# Adjusting biaxial strain in the (100) plane to set the density of NiPtIr2Si4 (Pm)

This search determines the biaxial strain in the (100) plane that brings the density of NiPtIr2Si4 (Pm) to 11.23 g/cm³, within 0.02 g/cm³. Calculations use PBE and are performed in VASP 6.6.1. Runs are available only at the following settings: -2.4, -1.6, -0.8 and 0 %.

The first run is made at −0.8 % and gives 11.01 g/cm³. As stretching a crystal usually lowers its density, a value that is too low indicates on which side to continue. The next run uses −1.6 % and yields 11.12 g/cm³.

Assuming a linear dependence between the last two runs gives −2.40 %. The closest setting available, −2.4 %, yields 11.22 g/cm³. This meets the target within the tolerance, which concludes the search.